At which share of Se replaced by S does the band gap of Hf3TeSe5 (single layer) come to 1.887 eV, within a tolerance of 0.010 eV? To answer this, a series of PBE0@PBE calculations was run in GPAW 26.7.0. The geometries were not relaxed anew here, but taken from an earlier relaxation with PBE. Calculations are available only at 0, 20, 60, 80 and 100 %, so the answer can be given only in terms of these settings.

The first run, at 100 %, gives 2.416 eV.

The opening run used a setting at the limit of the range, and its value turned out to be too high. This left only one side of the range open, so the search moved on to 80 %, where the value was 2.284 eV.

The last two runs, joined by a straight line, suggest that the target lies at about 20 %. The next run therefore uses 20 %, the nearest setting available, and gives 1.893 eV.

This lies within the tolerance of the target, and the search therefore ends here.